Goal: find the biaxial strain in the (001) plane at which SiGe2 (C2/m) has a minimum direct gap of 1.273 eV, within 0.006 eV. We use SCAN calculations in VASP. The data set covers -0.5, 0, +0.5 and +1 % and no other settings.

We start at 0 %. This gives 1.287 eV. Too high. A single run gives no direction, so we try +0.5 %. The result is 1.273 eV. This is within the tolerance. The search ends here.